We want to know at which biaxial strain in the (0001) plane the band gap of Se (P3_121) comes to 1.311 eV, allowing a deviation of 0.020 eV. Calculations with HSE06 in VASP give the answer. Note the two steps: the structures were relaxed with PBE+D3(BJ), and the properties were calculated afterwards with a different method. You may choose only among -2, -1, 0, +1 and +2 %, since no other settings can be run.

The first run, at 0 %, gives 1.100 eV. The value is below the target. With only one run, the direction is not yet known, so we try +2 % next, which gives 1.315 eV. This meets the tolerance, and the search finishes.